Search among single layers that contain tellurium for a target electron affinity

The aim was to find, among 8 single layers that contain tellurium, one whose electron affinity is 4.429 eV to within 0.020 eV. I used LDA in SIESTA 5.4.2 and calculated one candidate at a time. All calculations start from structures that I relaxed earlier with rev-vdW-DF2.

Earlier calculations give the band gap of all candidates, as listed below.

```
candidate   band gap (eV)
GeBi2Te4              1.0
MoTe2                 1.1
SnSb2Te4              0.7
GaBi2SbTe6            0.3
WMoTe4                1.1
GeSnSb4Te8            0.6
WTeSe                 1.2
WTe2                  1.1
```

For single layers that contain tellurium, earlier results indicate that a larger band gap mostly goes with a smaller value of electron affinity, and I chose the candidates with this in mind.

A first run for MoTe2 gives 4.057 eV. Since the result is too low, the next candidate has a smaller band gap. I chose SnSb2Te4 (0.7 eV), which gives 4.444 eV. I therefore take this crystal as the answer to the search, after two runs in total.